The aim is to find the share of Pd replaced by Ni at which CuPd2Sn (Pmmm) has a shear modulus of 51 GPa, within 1 GPa. The shear modulus is calculated with PBEsol in the unnamed plane-wave code. The settings at which a run can be performed are 25, 62.5, 87.5 and 100 %, and no intermediate values are available.

The search starts at 25 %, which gives 48 GPa. The first run used the outermost setting and gave a value that is too low. Only settings on one side remain, so the next run uses 87.5 %. It gives 56 GPa. By a linear estimate through the last two points, the target lies at about 48 %. The next run uses 62.5 % and yields 51 GPa. The value is within the tolerance. The search ends.